### Which biaxial strain in the (001) plane gives CsSnBrCl2 (P4/mmm) the wanted mean nearest-neighbour distance

For CsSnBrCl2 (P4/mmm), we look for the biaxial strain in the (001) plane at which the mean nearest-neighbour distance equals 3.01 Å to within 0.01 Å. Each run uses PET-OMAD-S in UPET. Only the settings 0, +1, +2 and +3 % can be computed, and the search is restricted to them.

At +3 %, the first result is 3.07 Å. The current result is too high, and stretching a crystal usually moves its atoms apart. The search accordingly continues with +2 % and obtains 3.05 Å.

Drawing a straight line through the last two points gives about 0.0 %. The nearest setting we can use, 0 %, yields 3.01 Å. With this, the target is met and the search is complete.